### Finding the share of Si replaced by Ge at which WSi2 (I4/mmm) reached the mean nearest-neighbour distance we wanted

We wanted to find the share of Si replaced by Ge at which WSi2 (I4/mmm) had a mean nearest-neighbour distance of 2.67 Å, give or take 0.01 Å. For that we ran PET-OMAD-S in UPET. Only the settings 0, 25, 50, 75 and 100 % are admissible for the calculations.

To begin with we ran at 0 %, and the result was 2.59 Å. That first run, at the outermost setting, gave a value that was too low. Nothing lay past it, so we went the other way to 50 %, and the result was 2.62 Å. We were moving the right way without getting there yet, so we pushed on to 100 % and got 2.67 Å. That fell inside the tolerance, and we were done after three runs.